The target is a band gap of 0.42 eV, with a tolerance of 0.10 eV, among 10 crystals that contain indium. Each candidate is calculated in turn with rSCAN in VASP. For the crystal structures, a prior relaxation with LDA was used. Known values of mean atomic mass for all candidates are listed here.

```
candidate,structure,mean atomic mass (u)
InCuSe,Cmme,86
InHO2,Pmn2_1,37
Sc3AlInN5,R3m,35
In4Sb2AsP,I-4,101
GaInAs2,R3m,84
InBiO4,Cmcm,65
InAsO4,Cmcm,42
Li5InTeN2,P4/mmm,34
ScIn3O6,R3,49
ScInN2,P4/mmm,47
```

Guided by earlier results for crystals that contain indium, the search assumes that a higher mean atomic mass mostly means a smaller band gap.

First in line is ScIn3O6, with a band gap of 2.93 eV. Too high. The search turns to In4Sb2AsP, whose mean atomic mass of 101 u is higher, and finds 0.40 eV. This crystal is the one that was looked for, found after two runs.